Strain along [110] under uniaxial stress as a means to set the uniaxial stress of CdS (zinc blende)

Using VASP with r2SCAN, we search for the strain along [110] under uniaxial stress that brings the uniaxial stress of CdS (zinc blende) to -0.457 GPa within 0.100 GPa. Calculations are available only at -2, -1, +1 and +2 %.

At +2 %, the result is 0.946 GPa. The value is too high. Since more stretching needs more tensile stress, the next setting is -1 %, which gives -0.490 GPa. This is within tolerance of the target, and no further runs are needed.